For TiNbSi2 (Immm), the biaxial strain in the (001) plane is sought that gives a density of 5.30 g/cm³, with a tolerance of 0.01 g/cm³. All runs use PBE in CP2K. The protocol allows calculations at -0.5, 0, +0.5 and +1 % and at no intermediate or further settings.

At 0 % the first result is 5.33 g/cm³.

The current result is too high. It is known that stretching a crystal usually lowers its density, so the search moves to +0.5 %, where the value is 5.30 g/cm³. The value is within the tolerance, which ends the search after two runs.